The electron affinity across films that contain fluorine and a match to the target

My goal was to find, among 9 films that contain fluorine, one whose electron affinity comes to 1.25 eV within 0.10 eV. I ran PBE calculations in Quantum ESPRESSO 7.5 for one candidate at a time. Earlier calculations give the mean nearest-neighbour distance for each candidate, as follows:

| candidate | crystal structure | film | mean nearest-neighbour distance (Å) |
|---|---|---|---|
| Na2LiF3(10-10) | P-3m1 | 5.5 Å | 2.02 |
| PbF2(001) | Pnma | 15.7 Å | 2.41 |
| Rb2KCrF6(110) | Fm-3m | 9.5 Å | 2.19 |
| Sr2NF(11-20) | R-3m | 7.6 Å | 2.44 |
| Rb2LiFeF6(11-20) | P-3m1 | 6.1 Å | 2.08 |
| Cs4RbF5(010) | C2/m | 8.5 Å | 2.80 |
| CaHfO2F2(11-20) | R3m | 7.4 Å | 2.09 |
| CaCdF4(101) | P4/mmm | 6.4 Å | 2.35 |
| BaF2(111) | fluorite | 7.2 Å | 2.66 |

Earlier results for films that contain fluorine show that those with a larger mean nearest-neighbour distance mostly have a smaller electron affinity, so I used that to guide my choice.

First up was Rb2LiFeF6(11-20), at 4.03 eV. Too high. Next I took Cs4RbF5(010), whose mean nearest-neighbour distance is larger (2.80 Å), and got 0.86 eV. A straight line through the last two results puts the target at a mean nearest-neighbour distance of about 2.71 Å. Of the crystals left, BaF2(111) comes nearest (2.66 Å), and it gave 1.21 eV. So this is the crystal I was looking for, and I stopped after three runs.